# Electron affinity of Ge (P6_3/mmc) as a function of thickness of a hydrogen-capped film with (10-10) faces

Search over thickness of a hydrogen-capped film with (10-10) faces for Ge (P6_3/mmc). Target electron affinity: 3.23 eV ± 0.02 eV. Method LDA, program GPAW 26.7.0. The crystal structures used here had been relaxed with r2SCAN. The available settings are 3.5, 6.9, 10.4 and 13.9 Å, and no others can be run.

At 13.9 Å the result is 3.69 eV.
Starting at an end of the range gave a value that was too high. That leaves settings on one side only. The next run uses 10.4 Å and gives 3.63 eV.
Moving further in the same direction, to 3.5 Å: 3.23 eV.
That meets the target of 3.23 eV within tolerance. Search closed after three runs.